This search identifies, among 12 crystals of four elements, a crystal whose formation energy equals -0.49 eV/atom within 0.09 eV/atom, calculating one candidate at a time (PBE, Quantum ESPRESSO).

The mean nearest-neighbour distance of each candidate is known from earlier calculations, as listed below.

| candidate | structure | mean nearest-neighbour distance (Å) |
|---|---|---|
| Ti2Nb3CrN6 | Cm | 2.11 |
| BeCd2HgSe4 | Pm | 2.47 |
| ZrHfCO | P3m1 | 2.29 |
| BaCoSO | Cmcm | 2.27 |
| Sr3Ti2SnO9 | P4/mmm | 2.14 |
| Ti2RuBiO6 | R3 | 2.03 |
| Hg5Te2Se2S | R3m | 2.71 |
| Ba2NbAsO6 | P4/mmm | 2.20 |
| Mg2TiGeO6 | R3 | 1.92 |
| Ti3CoSi3Ge | Pm | 2.46 |
| Ba4Sn5PbO15 | P4/mmm | 2.25 |
| Ca2TaAlO6 | P4/mmm | 2.05 |

Among crystals of four elements, a larger mean nearest-neighbour distance has mostly gone with a higher formation energy in earlier results, and this guides the search. The first candidate, Ca2TaAlO6, gives -2.98 eV/atom. Too low. A larger mean nearest-neighbour distance is needed, so Hg5Te2Se2S (mean nearest-neighbour distance 2.71 Å) is calculated, giving -0.14 eV/atom. This is too high, so a crystal with a smaller mean nearest-neighbour distance follows: BeCd2HgSe4 (2.47 Å), giving -0.51 eV/atom. This crystal meets the target of -0.49 eV/atom, ending the search after three runs.